The strain along [100] under uniaxial stress needed for a given uniaxial stress of Li2ZnSnS4 (I-42m)

To find the strain along [100] under uniaxial stress at which Li2ZnSnS4 (I-42m) has a uniaxial stress of -0.190 GPa within 0.040 GPa, runs at several settings are calculated with r2SCAN in VASP 6.6.1. Calculations are available only at -1.5, -0.75, +0.75 and +1.5 %.

A first run at +1.5 % yields 0.469 GPa.

So far the value is too high. It is known that more stretching needs more tensile stress, and this points to -0.75 % as the next setting. The calculation there gives -0.208 GPa. The result is within the tolerance, and with that the search is complete after two runs.